## Lattice parameter a of SiO2 (P3_221) as a function of pressure

This section determines the pressure at which the lattice parameter a of SiO2 (P3_221) reaches 4.5453 Å, within 0.0200 Å. The question is answered by calculations with Vashishta in LAMMPS 22 Jul 2025. Calculations can be performed only at the following settings: 0, 4, 8 and 12 GPa.

The starting point is 0 GPa, which gives 4.9591 Å. The result so far is too high. The relation that pressure usually shortens the lattice parameters determines the side on which the search continues, and the calculation at 8 GPa yields 4.6651 Å. The last two runs, joined by a straight line, indicate the target at roughly 11.3 GPa. The closest setting that can be used is 12 GPa, where the result is 4.5513 Å. The target is thereby reached within the tolerance, and the search closes after three runs.